What biaxial strain in the (100) plane gives MnFe4B2P (I4/mcm) a maximum atomic spin moment of 1.476 μB, within 0.010 μB? LDA calculations in VASP provide the answer. All structures had first been relaxed, using PBEsol. Calculations are available only at -4.5, -3, -1.5 and 0 %.

At 0 %, the first run gives 1.651 μB.

At the first setting, which lies at one end of those available, the value is too high. It follows that the next candidate is -3 %. This run gives 1.473 μB. That lies close enough to the target of 1.476 μB, and the search stops here.